## Search over strain along [100] under uniaxial stress for a chosen volume per atom of LiGaS2 (P2_1)

Calculations with PBEsol in GPAW 26.7.0 are used to find the strain along [100] under uniaxial stress at which LiGaS2 (P2_1) has a volume per atom of 20.31 Å³, within 0.01 Å³. The workflow accepts 0, +1.2, +2.4 and +3.6 % as settings and no others.

The search starts at +2.4 %, where the result is 20.48 Å³. The current value is too high. Since stretching a crystal usually gives it more volume, the next run uses 0 %, which gives 20.30 Å³. With this result inside the tolerance, the workflow finishes after two runs. Exactly 20.31 Å³ would follow at about +0.13 %, by interpolation between the runs.